Calculations with EAM in LAMMPS are used to find out which pressure brings the maximum zone-centre phonon frequency without LO shift of Al2Co (P-3m1) to 410.9 cm⁻¹, to within 4.0 cm⁻¹. No settings other than 0, 2, 4 and 8 GPa can be used in the calculations.

The search starts at 0 GPa, where the result is 341.4 cm⁻¹. Since the first result was too low and it came from the setting at the very end of the range, the search had to move in the only direction left. This led to 2 GPa, which gave 361.7 cm⁻¹. Following a straight line through the last two points, the target should be reached at about 6.8 GPa. At 8 GPa, the closest setting available, the result is 413.2 cm⁻¹. The result is within the tolerance, so the search is complete after three runs.